The task is to find, among 9 films that contain indium, one whose electron affinity equals 4.550 eV within 0.030 eV. Calculations with PBEsol in GPAW 26.7.0 are done one candidate at a time. Earlier calculations give the band gap for every candidate. The following table lists them.

| candidate | crystal structure | film | band gap (eV) |
|---|---|---|---|
| In2AsP(110) | I-42d | 4.2 Å | 1.59 |
| Al3InAs4(010) | Cm | 4.1 Å | 1.76 |
| InBiS3(010) | P2_1/m | 3.9 Å | 2.09 |
| Al5InAs6(010) | Cm | 18.3 Å | 0.85 |
| InAgSe2(100) | P4/nmm | 7.9 Å | 0.16 |
| AlIn2Sb2N(11-20) | P3m1 | 4.1 Å | 1.53 |
| AlGaInSb3(100) | Imm2 | 11.1 Å | 0.45 |
| AlInSbAs(11-20) | P3m1 | 4.3 Å | 1.66 |
| InCuO2(11-20) | R-3m | 9.9 Å | 0.29 |

We draw on earlier results for films that contain indium. In these, a larger band gap usually comes with a smaller electron affinity. The search is guided accordingly.

The starting candidate is In2AsP(110). The value obtained is 3.656 eV.

Too low. We move to a smaller band gap and select InAgSe2(100), with 0.16 eV. There the value is 4.537 eV.

This crystal meets the requirement, and the search ends.